Screening of crystals of space group P3m1 for a target elastic constant C44

Sought: a crystal, out of 11 crystals of space group P3m1, whose elastic constant C44 is within 4 GPa of 47 GPa. Method: SevenNet-0. Program: SevenNet 0.13.0. One candidate per run. For each candidate, the mean nearest-neighbour distance from earlier calculations is as follows.

| candidate | mean nearest-neighbour distance (Å) |
|---|---|
| Al2Ga3InP6 | 2.39 |
| HfNb2CN2 | 2.23 |
| MgNiCu | 2.55 |
| YScAlN3 | 2.23 |
| MgZnO2 | 2.00 |
| YAlN2 | 2.01 |
| Al6AsP5 | 2.39 |
| Zn7HgTe2S6 | 2.41 |
| NbSi5C6 | 1.91 |
| Zn6TeSeS4 | 2.40 |
| GaIn2Sb2As | 2.70 |

In earlier results for crystals of space group P3m1, mean nearest-neighbour distance and elastic constant C44 mostly move in opposite directions, with a larger mean nearest-neighbour distance corresponding to a lower elastic constant C44. Candidates are chosen accordingly.

The first candidate is YScAlN3. Its elastic constant C44 comes out as 106 GPa.

Too high. Moving to a larger mean nearest-neighbour distance, GaIn2Sb2As (2.70 Å) is calculated next and gives 13 GPa.

A straight line through the last two results puts the target at a mean nearest-neighbour distance of about 2.53 Å. Of the remaining candidates, MgNiCu comes nearest (2.55 Å). It gives 46 GPa.

This meets the target within the tolerance, and the search among the crystals ends here.